At which thickness of a film with (010) faces does the minimum direct gap of ZnCdO2 (Cm) reach 0.751 eV, within 0.040 eV? I answer this with PBE calculations in Quantum ESPRESSO. Only the following settings can be used for a run: 3.4, 5.1, 6.8 and 8.6 Å.

At 3.4 Å, the first calculation yields 1.508 eV. Because the first run, at the end of the range, gave a value that was too high, I could only move in one direction. I chose 5.1 Å and obtained 1.030 eV.

Still short of the target, I go further in the same direction, to 8.6 Å, which gives 0.753 eV. That is within the tolerance, so the search stops here.